## Selecting among crystals that contain carbon by effective electron mass

This section follows a search through 10 crystals that contain carbon for an effective electron mass of 0.9 mₑ, with a tolerance of 0.1 mₑ, where each candidate was calculated in turn with LDA in VASP. The calculations start from structures that had already been relaxed with HSE06+D3.

The following table gathers the band gap of the candidates, taken from earlier calculations.

| candidate | structure | band gap (eV) |
|---|---|---|
| TeH5C5N3 | P-1 | 1.12 |
| H11C16N3 | P-1 | 1.83 |
| CdH6C2 | P2_1/c | 3.63 |
| H4C8N | P-1 | 1.49 |
| TeH4CN2 | Pnma | 2.60 |
| PH2SeC8F3 | P-1 | 1.45 |
| PH2C8OF3 | P-1 | 1.52 |
| H5C5N3O | P-1 | 2.03 |
| H4CSN2 | Pnma | 3.23 |
| H15C14SO | P-1 | 0.77 |

Earlier results for crystals that contain carbon show that those with a larger band gap mostly have a smaller effective electron mass, and this guided the choice of candidates.

Starting with PH2C8OF3, the calculation yields 3.5 mₑ.

Since the result lies above the target, the next candidate has a larger band gap. It is H4CSN2, at 3.23 eV, and it gives 1.4 mₑ.

To bring the value down, the search moves to a larger band gap and takes CdH6C2 (3.63 eV), which gives 0.9 mₑ.

This is the crystal that was sought, and the search ends here.